For Si7PbC8 (P3m1) I wanted the strain along [0001] under uniaxial stress at which the minimum direct gap reaches 1.61 eV, within 0.04 eV. I searched for it with LDA calculations in PySCF. The structures used here had already been relaxed with PBE. Runs can be done at -3, -2, -1 and 0 % and at no other setting.

I began with a run at 0 % and got 1.12 eV. My first run used a setting at one end of the available range, and its value was already too low. That left only the settings on one side, so I ran -2 % next, which gave 1.62 eV. Since this lies within the tolerance, no further runs were needed. The search took two runs in total.